Finding the share of S replaced by Te at which MgCd2S3 (Imm2) reaches a target effective electron mass

We sought the share of S replaced by Te at which the effective electron mass of MgCd2S3 (Imm2) reaches 0.14 mₑ, within 0.01 mₑ, using PBE+D3(BJ) calculations in CP2K. Prior to these calculations, all structures were relaxed with r2SCAN. Within this study, runs can be made at 0, 33.3, 66.7, 83.3 and 100 % and at no other setting.

A first calculation at 100 % results in 0.09 mₑ. 83.3 % was tried next, because the first run, made at the end of the range of settings, gave a value that was too low and left candidates on one side only. It gave 0.10 mₑ. Continuing beyond the previous setting to 33.3 % gives 0.14 mₑ. Since this result is within the tolerance, no further runs were needed. In total, the search took three runs.